# Identifying a crystal with a specified Debye temperature among crystals that contain platinum

Which of 11 crystals that contain platinum has a Debye temperature of 310.59 K, to within 3.00 K? To answer this, candidates are calculated one after another with EAM, using LAMMPS 22 Jul 2025. The candidates and their volumes per atom, as known from earlier calculations, are summarised below.

```
candidate           volume per atom (Å³)
Pd5Pt3 (I4/mmm)                     14.7
Pd5Pt3 (R-3m)                       14.7
Fe6AgPt (P4/mmm)                    12.8
Fe6Co2Ni3Pt (Pm)                    11.4
Fe2Ni9Pt (P4/mmm)                   11.2
AlCoNiPt (Pmm2)                     13.1
Ag2Au2Pt (P2/m)                     16.3
Ta8Ni3Pt (Ibam)                     16.0
FeCo3Pt4 (P-4m2)                    12.9
Fe3Ni4Pd4Pt (Pmm2)                  12.7
Fe3Pt (Cu3Au type)                  11.9
```

Earlier results for crystals that contain platinum show that those with a larger volume per atom mostly have a lower Debye temperature, and this guides the choice of candidates.

The first candidate is Pd5Pt3 (R-3m), whose Debye temperature comes out as 275.51 K. As the value is too low, the search moved to a smaller volume per atom, taking AlCoNiPt (13.1 Å³). The outcome was 296.36 K. Joining the last two results by a straight line gives a volume per atom of about 12.0 Å³ for the target. Among those left, Fe3Pt (11.9 Å³) is nearest, and its result was 249.04 K. The outcome for Fe3Pt departs from the rule of thumb, as it moved away from the target. This shows that volume per atom alone does not decide the matter. The search goes on. Since the value falls short of the target, the next candidate was chosen with a smaller volume per atom. This is Fe2Ni9Pt, at 11.2 Å³, and the result was 390.18 K. A linear estimate from the last two results suggests a volume per atom of roughly 11.6 Å³. The closest remaining candidate is Fe6Co2Ni3Pt, with 11.4 Å³, whose calculation yielded 309.70 K. This crystal meets the requirement, and the search is accordingly closed.